At which share of Sb replaced by As does the lattice parameter a of AlGa2InSb4 (Cm) come to 14.563 Å, within 0.050 Å? We settle this by calculations with SevenNet-l3i5 in SevenNet. Calculations are available only at the following settings: 0, 25, 50, 75 and 100 %.

At 100 %, the first run gives 13.746 Å. The opening run was placed at the edge of the range of settings. Its result fell short of the target, which leaves only the settings on one side to explore. Moving to 75 % gives 13.987 Å.

Following a straight line through the previous two results leads to about 15 %, so the next run is at 25 %. It gives 14.581 Å. With that, the target is met within the tolerance, and the search ends.

Each run mentioned above appears in the table that follows, listed in the sequence in which it was made.

```
share replaced (%)   a (Å)
100                 13.746
75                  13.987
25                  14.581
```